Among 14 crystals that contain zinc, we look for a maximum zone-centre phonon frequency without LO shift of 873.96 cm⁻¹ within 20.00 cm⁻¹, calculating one candidate after another with PET-MAD-S 1.6 in UPET 0.3.1. For each candidate, the volume per atom is known from earlier calculations and is shown below.

| candidate | volume per atom (Å³) |
|---|---|
| Zn6Te5Se (Cmmm) | 22.8 |
| BaZn2AsP (P4mm) | 26.0 |
| ZnCdTe2 (P3m1) | 31.8 |
| Zn3Cd3C2S2 (Cmm2) | 17.5 |
| BaHfZn2 (P4/mmm) | 23.7 |
| CdZnS2 (P3m1) | 22.4 |
| Zn3Pt3Sn2 (Pmm2) | 17.1 |
| ZnBeSe2 (P3m1) | 20.0 |
| ZnRh2Ge3 (Fmm2) | 15.6 |
| Zn2HgTe2Se (Imm2) | 28.7 |
| ZnGa8Pt (C222) | 18.5 |
| Zn6Te5Se (P-3m1) | 22.7 |
| ZnO2 (Pa-3) | 9.7 |
| ZnTe (P6_422) | 26.0 |

Among crystals that contain zinc, a larger volume per atom has mostly gone with a lower maximum zone-centre phonon frequency without LO shift in earlier results, and the search uses this as a guide.

The first result, for ZnBeSe2, is 510.99 cm⁻¹. The result falls short of the target. We move to a smaller volume per atom and take ZnO2 (9.7 Å³), which yields 880.45 cm⁻¹. That meets the target of 873.96 cm⁻¹ within the tolerance. The search ends here, after two runs.